We look for a crystal among 9 crystals of space group P4mm whose elastic constant C11 is 70.8 GPa, to within 10.0 GPa. Each candidate is calculated in turn with PET-OMat-S, using UPET.

The following table lists the volume per atom of each candidate, taken from earlier calculations.

\begin{tabular}{lr}
\hline
candidate & volume per atom (Å³) \\
\hline
Ba2Pd4Si3P & 20.21 \\
Na2Al2SiSn & 23.42 \\
Hf2TaNbCN3 & 11.48 \\
Ti2AlCu & 15.34 \\
CoNi2WSi8 & 13.75 \\
CoNiCuPt & 12.39 \\
Mn3Ru3Sn2 & 15.22 \\
TiCoCuRu & 13.00 \\
Fe5Co6CuPt2 & 12.07 \\
\hline
\end{tabular}

Earlier results for crystals of space group P4mm show that those with a larger volume per atom mostly have a lower elastic constant C11. This guides the choice of the next candidate.

A first calculation, for Mn3Ru3Sn2, yields 157.4 GPa. This is too high, so a crystal with a larger volume per atom is next: Ba2Pd4Si3P, whose volume per atom is 20.21 Å³. It gives 135.5 GPa. That is above the target, so we choose Na2Al2SiSn, whose volume per atom of 23.42 Å³ is larger. It gives 58.6 GPa. Taken together, the results and the search rule indicate that the wanted crystal should have a volume per atom in the range from 20.21 Å³ to 23.42 Å³. None of the untried candidates has a volume per atom in this range, so the search stops here. Of all crystals computed, Na2Al2SiSn came closest, with 58.6 GPa.